Al2GaAs3 (P3m1): the biaxial strain in the (11-20) plane that gives a strain normal to the plane of 1.70 % within 0.20 % is sought. Each run uses GFN1-xTB in tblite. Runs are possible only at -2, -1, +1 and +2 %.

The first calculation, at −1 %, returns 0.81 %.

Current result: too low. Because a crystal that is stretched in a plane usually gets thinner across it, −2 % is the setting to try next. The run gives 1.72 %.

This is within tolerance of the target, so the search ends.